**Screening of crystals that contain indium for a target density**

Which of 10 crystals that contain indium has a density of 4.2 g/cm³, within 0.3 g/cm³, is determined by calculating the density for one candidate at a time with r2SCAN+SOC in the unnamed code. The table below lists the known mean atomic mass of each candidate.

| candidate | structure | mean atomic mass (u) |
|---|---|---|
| Al5InAs6 | C222 | 58.3 |
| Ga3InBAs5 | R3m | 70.9 |
| Al2InBiAs2 | P3m1 | 87.9 |
| In2Ni3Sb | P6/mmm | 87.9 |
| Al2In2P3N | Pmm2 | 48.8 |
| InPd5 | R32 | 107.8 |
| InRu2W | Heusler | 125.2 |
| InCu2Ag | F-43m | 87.4 |
| LuIn3 | Cu3Au type | 129.9 |
| InMo3 | P4/mmm | 100.7 |

The choice is guided by earlier results for crystals that contain indium, in which a higher mean atomic mass mostly came with a higher density.

The density of InRu2W, taken first, comes out as 13.4 g/cm³. As the last value lies above the target, Al2In2P3N, with a lower mean atomic mass of 48.8 u, follows. It yields 4.1 g/cm³. The crystal sought is thereby found, and no further candidates are examined.